Which of 10 crystals of space group P6_3mc has a Debye temperature of 578.77 K, within 20.00 K? The Debye temperature is calculated for one candidate at a time with PET-OMAD-S in UPET 0.3.1. Known values of mean atomic mass for the candidates:

```
candidate  mean atomic mass (u)
HgZnTe2                  130.29
SiC                       20.05
CdHgS2                    94.28
KSnP                      62.93
NbAlC2                    35.98
TaSiC2                    58.26
NaSnN                     51.90
TaInC2                    79.95
Li6ZnS4                   21.39
NbSiC2                    36.25
```

For crystals of space group P6_3mc, previous results link a higher mean atomic mass to a lower Debye temperature in most cases, which informs the next choice.

The search starts with TaSiC2, which gives 479.83 K. To bring the value up, NaSnN is taken next, with a lower mean atomic mass of 51.90 u. It gives 363.43 K. With NaSnN, the result went the wrong way, so the mean atomic mass is not all that counts. The search goes on from here. To bring the value up, SiC is taken next, with a lower mean atomic mass of 20.05 u. It gives 1112.31 K. A straight line through the last two results puts the target at a mean atomic mass of about 42.74 u. Of the remaining candidates, NbSiC2 comes nearest, with 36.25 u. It gives 570.54 K. This crystal meets the criterion, so no further candidates are checked.